### A target electron affinity among films with (100) faces that contain sulfur

We want to find, among 11 films with (100) faces that contain sulfur, a crystal whose electron affinity is 2.39 eV, allowing 0.10 eV. The electron affinity is calculated for one candidate after another with LDA in GPAW 26.7.0. The crystal structures were relaxed beforehand with r2SCAN.

From earlier calculations we already know the band gap of every candidate. They are collected here.

```
candidate      crystal structure    film  band gap (eV)
Pb2SeS(100)               P4/nmm   8.6 Å           1.04
CdHg4S5(100)                Imm2   8.3 Å           0.82
Li2SO4(100)               P2_1/c   8.1 Å           5.90
Zn3TeSeS(100)               Imm2   6.1 Å           1.47
SnPbTeS(100)                Pmmn   8.7 Å           0.46
CdHgS2(100)               Pca2_1   3.6 Å           1.44
TlS(100)                  I4/mcm   3.8 Å           0.99
ZrSO(100)                 P4/nmm   9.0 Å           1.57
NaHS(100)                 P2_1/m  11.3 Å           2.68
Mg2SeS(100)                 Pmmn   3.8 Å           1.82
GaInS3(100)                 C2/m   8.0 Å           1.30
```

We are guided by earlier results for films with (100) faces that contain sulfur, in which those with a larger band gap mostly show a smaller electron affinity.

We start with CdHgS2(100), which gives 4.33 eV. That is too high, so we turn to a crystal with a larger band gap: Li2SO4(100), whose band gap is 5.90 eV. It gives 1.49 eV. Since the value is too low, we pick a candidate with a smaller band gap. That is NaHS(100), at 2.68 eV, which yields 2.45 eV. So this is the crystal in question, and no further candidates need to be checked.